# Adjusting the biaxial strain in its plane to set the band gap of Sb2Se3 (single layer)

Calculations with MS2 in VASP were made to find at which biaxial strain in its plane the band gap of Sb2Se3 (single layer) would come to 0.79 eV, with a tolerance of 0.01 eV. Before these calculations, the structures had been relaxed with a different method, PBE. No settings other than -2, -1, 0, +1 and +2 % could be used for the runs.

The value obtained in the first run, at 0 %, was 0.89 eV. As the result lay above the target and the direction was not yet known, a second run was made at -2 %. This gave 0.97 eV.

By a linear estimate through the last two points, the target lay at about +2.5 %. At +2 %, the nearest setting that could be used, the result was 0.79 eV. It fell within the tolerance, so the search stopped at this point.